Target: an effective hole mass of 2.404 mₑ for ZrTi3O8 (Immm), within 0.008 mₑ. Parameter: biaxial strain in the (001) plane. Method: PBEsol in VASP 6.6.1. Settings other than -1, 0, +1 and +2 % cannot be run.

At 0 %, the calculated value is 2.343 mₑ. This is below the target. Since one run does not show which direction to take, a second run is made at +1 %. It gives 2.290 mₑ. A straight line through the last two runs reaches the target at about -1.2 %. The nearest available setting is -1 %, which gives 2.407 mₑ. The deviation from the target is within the tolerance, which ends the search.